Aim: to find the biaxial strain in its plane at which the mean nearest-neighbour distance of ZrTiTe2Se2 (single layer) reaches 2.675 Å, within 0.001 Å. Method: r2SCAN calculations in the unnamed plane-wave code. The available settings are limited to 0, +0.75, +1.5 and +3 %, and each run uses one of these.

The first run is made at +0.75 % and gives 2.669 Å.

The current result is too low. It is known that stretching a crystal usually moves its atoms apart, so the search moves to +1.5 %, where the value is 2.675 Å.

With 2.675 Å, the run at +1.5 % satisfies the target, so the search stops here after two runs.